# Steering BaSe (rock salt) towards a target mean nearest-neighbour distance through the share of Se replaced by Te

Our target is a mean nearest-neighbour distance of 3.38 Å for BaSe (rock salt), within 0.01 Å, and the setting to vary is the share of Se replaced by Te. Each run is a PET-OMAD-S calculation in UPET 0.3.1. The calculations can only be run at a fixed set of settings, however: 0, 25, 50, 75 and 100 %.

We begin at 25 %, which yields 3.34 Å. The result lies below the target. To learn which way to move, we need a second point, so the next run is at 0 %. It comes out at 3.28 Å.

A linear estimate from the last two runs points to roughly 42 %, so the next run is at 50 %, the nearest available, giving 3.38 Å. The result is within the tolerance, so the search finishes after three runs.